Goal: among 11 crystals of three elements, find one with a band gap of 2.3 eV within 0.2 eV. The band gap is computed with PBEsol+D3(BJ) in the unnamed code for one candidate after another.

For each candidate I already have the mean atomic mass:

| candidate | structure | mean atomic mass (u) |
|---|---|---|
| W2SeS3 | C2/m | 90.5 |
| HfTiC2 | Pmmn | 62.6 |
| AlAgO2 | P6_3/mmc | 41.7 |
| Hg4Te3S | P-43m | 152.2 |
| ScAgO2 | R-3m | 46.2 |
| SrSnO3 | cubic perovskite | 50.9 |
| Mg2SiO4 | spinel | 20.1 |
| Sn2CO6 | C222 | 38.4 |
| ScGaO3 | R32 | 32.5 |
| WMoS4 | P-6m2 | 68.0 |
| Mg2ZnO3 | P-3m1 | 27.0 |

Earlier results for crystals of three elements show that those with a higher mean atomic mass mostly have a smaller band gap. This relation guides the choice among the candidates. First run: Hg4Te3S, giving 0.0 eV. The value lies below the target, which points to a lower mean atomic mass. The next candidate is W2SeS3, with 90.5 u, and it yields 0.6 eV. That is too low, so the next candidate should have a lower mean atomic mass. I chose SrSnO3, whose mean atomic mass is 50.9 u. It gives 1.6 eV. Linear estimate from the last two results: a mean atomic mass of about 23.2 u. Nearest remaining candidate: Mg2SiO4, with 20.1 u. Result: 5.1 eV. A linear estimate from the last two results points to a mean atomic mass near 44.7 u. The closest remaining crystal is ScAgO2, at 46.2 u, which gives 2.2 eV. This is the crystal I was looking for, so the search ends here.